Goal: a band gap of 4.8 eV ± 0.1 eV among 9 crystals of space group I-4. Candidates are calculated one by one (PBE, SIESTA). Structures: relaxed with r2SCAN before these calculations. Known mean atomic mass of each candidate:

| candidate | mean atomic mass (u) |
|---|---|
| NaScW2O8 | 47 |
| ScAsO4 | 31 |
| Pd3As | 99 |
| GaInHgSe4 | 100 |
| NaLaW2O8 | 55 |
| In2HgSe4 | 107 |
| ScBiO4 | 53 |
| ScSbO4 | 38 |
| NaInW2O8 | 53 |

Among crystals of space group I-4, a higher mean atomic mass has mostly gone with a smaller band gap in earlier results, and the choice follows this.

1. Start with NaInW2O8: 2.0 eV.
2. The result is too low. ScSbO4, with the lower mean atomic mass of 38 u, follows and gives 3.8 eV.
3. Too low, hence ScAsO4, with mean atomic mass 31 u, which is lower. It gives 4.8 eV.

This is the crystal sought. The search took three runs.